Among 11 crystals that contain germanium, which one has a minimum direct gap equal to 2.0 eV, to within 0.1 eV? We answer this by calculating the minimum direct gap of candidates in turn, using HSE06@PBE in GPAW. Before these calculations were made, each structure was relaxed using rev-vdW-DF2. The known mean atomic masses of the candidates are these.

```
candidate    structure  mean atomic mass (u)
GeSnS2          Cmc2_1                 63.86
Ge4Se3S           P2_1                 69.94
GeSnS2          P4/nmm                 63.86
Ge3SO6            Cmcm                 34.59
GeSnO2            Aem2                 55.83
MgGeF4          Pmn2_1                 28.82
GeS               Cmcm                 52.34
YGeSb3Te7         P3m1                118.33
ZnGeO2            P4mm                 42.50
Ge8Te2Se3S3         Pm                 73.08
Zn2GeSe3          P3m1                 73.38
```

In earlier results for crystals that contain germanium, those with a higher mean atomic mass have mostly had a smaller minimum direct gap, so we choose candidates with this in mind. The search opens with GeSnS2 (P4/nmm), which gives 0.6 eV. To bring the value up, we move to ZnGeO2, whose mean atomic mass of 42.50 u is lower. Its result is 2.1 eV. With this result we have found the crystal sought, and the search ends.